# The volume per atom of Ta2VC3 (I4/mmm) as a function of biaxial strain in the (001) plane

The study seeks the biaxial strain in the (001) plane at which Ta2VC3 (I4/mmm) has a volume per atom of 10.890 Å³, within 0.020 Å³. We run PET-OMat-S in UPET to find it. Runs are available at -0.75, 0, +0.75 and +1.5 % and at no other setting.

The search begins at 0 %, which gives 10.643 Å³.

With the value too low, the study turns to the side that the physics favours, because stretching a crystal usually gives it more volume. It runs +1.5 % and obtains 10.876 Å³. The value is close enough to the target, so the search concludes after two runs.